### Locating the wanted band gap among crystals of space group Fm-3m that contain chlorine

Among 9 crystals of space group Fm-3m that contain chlorine, the workflow seeks one with a band gap within 0.100 eV of 5.248 eV, calculating the band gap with GLLB-SC in GPAW 26.7.0 for one candidate at a time. Structure relaxation was done separately, with r2SCAN.

Candidates and their known mean atomic mass:

```
candidate   mean atomic mass (u)
Cs2PtCl6                   74.84
Cs2AgBiCl6                 79.54
Cs2PbCl6                   76.19
Cs2AgPCl6                  61.74
Cs2YAgCl6                  67.53
K3InCl6                    44.48
K3SbCl6                    45.18
Cs2LiYCl6                  57.44
Cs2SnCl6                   66.36
```

For crystals of space group Fm-3m that contain chlorine, the band gap is mostly smaller where the mean atomic mass is higher, according to earlier results. The next candidate is chosen on this basis.

Run 1: Cs2PtCl6, giving 3.560 eV. Too low. A candidate with a lower mean atomic mass is next, Cs2SnCl6 (66.36 u), which gives 5.090 eV. The result lies below the target, so the search moves to a lower mean atomic mass. Cs2AgPCl6, at 61.74 u, gives 1.683 eV. Against the rule of thumb, Cs2AgPCl6 moved the result away from the target. Mean atomic mass alone does not decide, and the search goes on. Since the value is too low, the next candidate is K3SbCl6, whose mean atomic mass is lower (45.18 u). Result: 5.218 eV. This crystal is the one sought, and the search ends.